**Screening crystals that contain silicon for a target minimum direct gap**

The search covers 12 crystals that contain silicon and looks for a minimum direct gap of 1.136 eV, allowing 0.200 eV. Candidates are calculated singly with PBEsol, using GPAW 26.7.0.

The following table gives the formation energy of the candidates, taken from calculations made earlier.

```
candidate        structure  formation energy (eV/atom)
TiSi3O8               Immm                      -2.751
Y2Si2O7               C2/m                      -3.275
Mg2Zn2SiGeO8          Imm2                      -2.180
HfSi2PbO8             Imm2                      -2.292
HfNiSi        half-Heusler                      -0.845
ZnCdSiO4              Imma                      -1.723
Hf2TiSiO8            I-4m2                      -3.209
Ru2Si3               P-4c2                      -0.654
Si3Ge4Sn             P-4m2                       0.055
SrSiAs2              I-42d                      -0.606
Si3SnO8                 P3                      -2.394
LaAlSi2O7               C2                      -3.000
```

Since, among crystals that contain silicon, the minimum direct gap has mostly been smaller where the formation energy is higher, the workflow takes this into account when choosing the next candidate. The first calculation, for Mg2Zn2SiGeO8, yields 2.460 eV. This is too high, so the next candidate should have a higher formation energy. The choice is HfNiSi, whose formation energy is -0.845 eV/atom, and it gives 1.114 eV. Since the result lies within the tolerance around the target of 1.136 eV, this crystal is the one sought, and the search is complete.